Searching among crystals of the Cu3Au type for a chosen Young's modulus

Among 10 crystals of the Cu3Au type, we look for one with a Young's modulus of 159 GPa, within 10 GPa. The Young's modulus is calculated for one candidate at a time with MACE-MPA-0 in MACE 0.3.16.

Previous calculations have established the mean nearest-neighbour distance of every candidate. These values are collected in the following table.

```
candidate	mean nearest-neighbour distance (Å)
TaPt3	2.8203
Co3Au	2.6176
VRu3	2.6920
NbPt3	2.8273
LuAl3	2.9671
VPt3	2.7748
Fe3Si	2.5154
CaIn3	3.3446
AuSn3	3.2828
InPt3	2.8682
```

The choice of candidates is guided by what earlier results show for crystals of the Cu3Au type: a larger mean nearest-neighbour distance usually comes with a lower Young's modulus.

1. First in line is VRu3, with a result of 295 GPa.
2. The last result lies above the target, which calls for a larger mean nearest-neighbour distance. The candidate LuAl3, at 2.9671 Å, yields 147 GPa.
3. Joining the last two results with a straight line points to a mean nearest-neighbour distance near 2.9448 Å. The closest remaining candidate is InPt3, at 2.8682 Å, which yields 161 GPa.

With this, the target of 159 GPa is met within the tolerance, and the search among the crystals is over.